The question here is which of 13 crystals that contain indium has a band gap of 1.33 eV, within 0.05 eV. I calculated the band gap for one candidate at a time with G0W0@LDA in ABINIT. The crystal structures were relaxed beforehand with a different method, PBE.

The search draws on the known mean atomic mass of each candidate, given in this table.

| candidate | structure | mean atomic mass (u) |
|---|---|---|
| AlIn2N3 | P-3m1 | 49.77 |
| AlInP2 | R3m | 50.94 |
| InP | wurtzite | 72.90 |
| AlInP2 | P-4m2 | 50.94 |
| InBN2 | P3m1 | 38.41 |
| Ga2InP3 | P3m1 | 57.86 |
| Be2InN2Cl | P-6m2 | 32.72 |
| GaInP2 | P-4m2 | 61.62 |
| InAlN2 | P3m1 | 42.45 |
| AlGaInP3 | P3m1 | 50.74 |
| AlInAsP | P3m1 | 61.92 |
| Al2InP3 | P3m1 | 43.62 |
| GaInAsP | Pmm2 | 72.61 |

Earlier results for crystals that contain indium show that those with a higher mean atomic mass mostly have a smaller band gap, and I used this to guide the choice.

1. I began with Be2InN2Cl, which gave 2.49 eV.
2. As the result was above the target, the next candidate needed a higher mean atomic mass. Ga2InP3, with 57.86 u, gave 1.36 eV.

That places the crystal within the tolerance, and the search among the candidates ended there.